A prescribed transverse strain for HgRu2Si (P4/mmm) and the strain along [110] under uniaxial stress required to reach it

The aim is to find the strain along [110] under uniaxial stress that brings the transverse strain of HgRu2Si (P4/mmm) to −0.4 %, within 0.1 %. This is done by a sequence of calculations with PBEsol in GPAW. The settings open to calculation are restricted to -2.4, -1.2, +1.2 and +2.4 %.

A first calculation is made at −2.4 %, giving 0.9 %.

Because the current result is too high and a crystal that is stretched in one direction usually shrinks across it, the search proceeds to +1.2 %. The value found there is −0.4 %. The tolerance is thereby met, and no further runs are needed.